**Ta2NbVO10 (Pm): setting the mean nearest-neighbour distance by strain along [100] under uniaxial stress**

We look for the strain along [100] under uniaxial stress that gives Ta2NbVO10 (Pm) a mean nearest-neighbour distance of 1.8418 Å, to within 0.0006 Å. Each run is a PBE calculation in VASP. The choice of settings is fixed. Calculations can be done at 0, +1, +2 and +3 %, and at no other values.

We start at +1 %. The result is 1.8375 Å. That is too low. One run does not show which way to go. So a second run follows at +3 %. It gives 1.8305 Å. Draw a straight line through the last two results. It hits the target at about -0.2 %. We run the nearest setting, 0 %, and get 1.8420 Å. That is close enough to 1.8418 Å. The search stops after three runs.